There are 10 crystals that contain indium to choose from. The aim is a maximum zone-centre phonon frequency without LO shift of 160.1 cm⁻¹, within 20.0 cm⁻¹. Candidates are calculated one after the other with SevenNet-0 in SevenNet. Earlier calculations give the mean nearest-neighbour distance for every candidate. The following table lists them.

```json
[
  {"candidate": "MgZnIn4O8", "structure": "F-43m", "mean nearest-neighbour distance (Å)": 2.10},
  {"candidate": "In2Cu3Bi", "structure": "Amm2", "mean nearest-neighbour distance (Å)": 2.69},
  {"candidate": "GaIn3Sb2As2", "structure": "P3m1", "mean nearest-neighbour distance (Å)": 2.69},
  {"candidate": "In2Cd3O6", "structure": "R3m", "mean nearest-neighbour distance (Å)": 2.19},
  {"candidate": "LuIn3", "structure": "Cu3Au type", "mean nearest-neighbour distance (Å)": 3.27},
  {"candidate": "InCuW2O8", "structure": "P2", "mean nearest-neighbour distance (Å)": 1.93},
  {"candidate": "InAuPd", "structure": "P6_3/mmc", "mean nearest-neighbour distance (Å)": 2.76},
  {"candidate": "LaInAg2Se2O2", "structure": "P4mm", "mean nearest-neighbour distance (Å)": 2.52},
  {"candidate": "Al3In5P8", "structure": "R3m", "mean nearest-neighbour distance (Å)": 2.47},
  {"candidate": "InAu2Sb", "structure": "P-6m2", "mean nearest-neighbour distance (Å)": 2.89}
]
```

We draw on earlier results for crystals that contain indium. In these, a larger mean nearest-neighbour distance usually comes with a lower maximum zone-centre phonon frequency without LO shift. The search is guided accordingly.

The first candidate is InAu2Sb. Its maximum zone-centre phonon frequency without LO shift comes out as 105.6 cm⁻¹.

The result lies below the target. We therefore turn to a crystal with a smaller mean nearest-neighbour distance: InAuPd, at 2.76 Å. Its value is 149.1 cm⁻¹.

The search is complete after two runs. This is the crystal sought.